The aim is to find the share of Ge replaced by Si at which Ge3Sn3N8 (Imm2) has a lattice parameter b of 6.16 Å, within 0.01 Å. Each run is an r2SCAN calculation in the unnamed code. Calculations are limited to 0, 33.3, 66.7 and 100 %.

The search begins at 33.3 %, which gives 6.11 Å.

Since one run cannot show the direction, and the value is below the target, the next run is at 0 %. It yields 6.16 Å. This matches the target within tolerance. Two runs in total.